Here we search for the biaxial strain in the (0001) plane that gives LiInTe2 (R3m) a density of 4.824 g/cm³, with a tolerance of 0.009 g/cm³, by running PET-OMat-S+D3(BJ) calculations in UPET. Runs are available at -1, 0, +1 and +2 % and at no other settings.

To begin, we try +1 %. The result is 4.883 g/cm³.

It helps to recall that stretching a crystal usually lowers its density. With the value too high, this points us toward +2 %, which gives 4.823 g/cm³. That result is close enough to 4.824 g/cm³, and we can stop.